Calculations with PBE, run in CP2K, are used here to find the biaxial strain in the (110) plane that brings the volume per atom of MgTlH3 (cubic perovskite) to 14.13 Å³ within 0.03 Å³. The calculations can only be run at a fixed set of settings: 0, +1, +2 and +3 %.

A first calculation is made at 0 %. It returns 13.48 Å³. The result so far is too low, and physics points the way: stretching a crystal usually gives it more volume. Moving accordingly to +2 % gives 13.91 Å³.

The last two points, joined by a straight line, suggest about +3.0 %. Taking the nearest setting, +3 %, the result is 14.13 Å³. With that, the target of 14.13 Å³ is met within the tolerance after three runs.